# Setting the density of CrCoAs (P4/nmm) by varying the biaxial strain in the (001) plane

For CrCoAs (P4/nmm), we look for the biaxial strain in the (001) plane that brings the density to 8.221 g/cm³, within 0.020 g/cm³. The runs are done with LDA in VASP. Runs can only be done at 0, +1.5, +3 and +4.5 %. Nothing in between is available.

A first run at 0 % gives a value of 8.561 g/cm³. The value so far is too high. Since stretching a crystal usually lowers its density, the next run moves to +3 %, which gives 8.225 g/cm³. After two runs, the setting +3 % gives 8.225 g/cm³ and meets the target.